# Screening crystals that contain tungsten for a target minimum direct gap

Which of 16 crystals that contain tungsten has a minimum direct gap of 2.348 eV within 0.020 eV? The minimum direct gap is calculated with PBE+D3(BJ) in VASP, one candidate at a time.

The mean atomic mass of each candidate is already known:

```
candidate,structure,mean atomic mass (u)
WMoSe4,Cm,99.3
WO2,P6_3/mmc,71.9
W2Mo2Se7S,Cm,95.4
W3MoSe4S4,Pmm2,91.0
WMoTeSe3,C2/m,107.4
WMo3Se2S6,Cm,68.5
Cu2WSe2S2,P2,76.1
W3MoTe2Se6,Pm,114.7
W2SeS3,Pmn2_1,90.5
WS3,P-42_1m,70.0
W2TeS3,Imm2,98.6
WSeS,Imm2,98.3
CrWO6,Pm,41.5
WTeS,P-3m1,114.5
W2SeS3,P2/m,90.5
WMoSe4,Pmmn,99.3
```

Earlier results for crystals that contain tungsten show that those with a higher mean atomic mass mostly have a smaller minimum direct gap, which guides the choice.

First, WO2 is calculated, giving 1.532 eV. Since the result is too low, we turn to a lower mean atomic mass and take CrWO6 (41.5 u). It gives 2.356 eV. The search therefore ends here, with this crystal as the one sought.